### ScAlIn4N6 (P3m1): finding the pressure that gives a chosen minimum direct gap

Which pressure brings the minimum direct gap of ScAlIn4N6 (P3m1) to 0.77 eV, within 0.01 eV? Calculations with PBEsol, carried out in Quantum ESPRESSO, settle this. The settings open to calculation are 0, 5, 10, 15 and 20 GPa.

We begin at 0 GPa. The result is 0.68 eV. With the first run at the edge of the range and its value too low, one side of the range is closed. The next run is at 10 GPa. Its value is 0.83 eV. A linear estimate from the last two runs puts the target near 6.0 GPa. We run at 5 GPa, the closest available setting, and obtain 0.77 eV. With this result the target is met within the tolerance. In total the search took three runs.